# Among crystals of space group I-4, a crystal with the right Debye temperature

One of 14 crystals of space group I-4 is wanted with a Debye temperature of 398 K, within 10 K. Candidates are calculated one at a time with PET-OMAD-S, using UPET 0.3.1. For every candidate, the mean nearest-neighbour distance is known from previous calculations, as the following table shows.

| candidate | mean nearest-neighbour distance (Å) |
|---|---|
| AlPO4 | 1.572 |
| ZnIn2Te4 | 2.698 |
| Al2CuAgS4 | 2.295 |
| Ba2WMoO8 | 1.941 |
| SiGeO4 | 1.650 |
| Al5AsP4 | 2.377 |
| TiZnCdSe4 | 2.440 |
| ZnHgSnSe4 | 2.495 |
| SiGe5N8 | 1.807 |
| AlGaAg2Te4 | 2.663 |
| WMoPb2O8 | 1.923 |
| AlPSe4 | 2.260 |
| AlPS4 | 2.094 |
| VBi2PO8 | 1.769 |

In earlier calculations on crystals of space group I-4, a larger mean nearest-neighbour distance has mostly been accompanied by a lower Debye temperature, which gives the search a sensible direction.

First in line is AlGaAg2Te4, with a calculated Debye temperature of 184 K.

That is too low, so the next candidate should have a smaller mean nearest-neighbour distance: AlPS4, with 2.094 Å. It gives 304 K.

On a linear estimate from the last two results, the target lies at a mean nearest-neighbour distance near 1.648 Å. SiGeO4, with 1.650 Å, is the closest of the remaining crystals and gives 399 K.

That falls inside the tolerance, so this is the crystal the search set out to find.